### Matching the volume per atom of Al2SbAs (C222) to a target value through the strain along [100] under uniaxial stress

The strain along [100] under uniaxial stress at which the volume per atom of Al2SbAs (C222) reaches 25.735 Å³, within 0.020 Å³, is sought by calculations with PBEsol in VASP. Calculations are available for -4.5, -3, -1.5 and 0 % only.

The first calculation, at 0 %, results in 25.930 Å³. So far the value is too high. −1.5 % is tried next, since stretching a crystal usually gives it more volume. It gives 25.804 Å³. From the last two runs, a straight line suggests about −2.3 %. The closest setting available is −3 %, which yields 25.681 Å³. The results for the neighbouring settings −3 % and −1.5 % bracket the target of 25.735 Å³, and no setting in between is available. Neither is within the tolerance. −3 % is closest, with 25.681 Å³. By linear interpolation the target corresponds to about −2.3 %.